Which of the crystals of space group Pm has the wanted mean nearest-neighbour distance

We search 10 crystals of space group Pm for a mean nearest-neighbour distance of 2.4429 Å, within 0.0100 Å. Candidates are calculated one by one with r2SCAN in the unnamed plane-wave code. The candidates and their known mean atomic mass are as follows.

| candidate | mean atomic mass (u) |
|---|---|
| AlGa2As2N | 55.05 |
| CoNi3Si2Ge2 | 54.56 |
| TiTaPd2Si4 | 69.25 |
| TaNi6Ir2Si3 | 83.48 |
| PdIrSiGe | 99.84 |
| Al4SeS3 | 35.38 |
| Ni4Ru4Si5Ge3 | 62.34 |
| YAl2GaN4 | 33.58 |
| Si7Sn | 39.41 |
| Ni4Pd4Si5Ge3 | 63.67 |

For crystals of space group Pm, earlier results show that a higher mean atomic mass mostly goes with a larger mean nearest-neighbour distance. This guides the choice. We start with AlGa2As2N, which gives 2.1607 Å. Since the value is too low, the next candidate has a higher mean atomic mass. That is PdIrSiGe, with 99.84 u. Its result is 2.4384 Å. So this crystal is the one. The search took two runs.